The target is an electron affinity of 1.57 eV for CsI (rock salt), within 0.01 eV. To find the thickness of a film with (001) faces that gives it, runs with PBEsol in Quantum ESPRESSO 7.5 were made. For this search, the permitted settings are 3.8, 7.6, 11.4 and 15.3 Å and no others.

At 11.4 Å, the first run gives 1.54 eV. With the value below the target and only one run so far, a second run at 15.3 Å is needed. It yields 1.57 eV. That is close enough to 1.57 eV, so the search stops after two runs.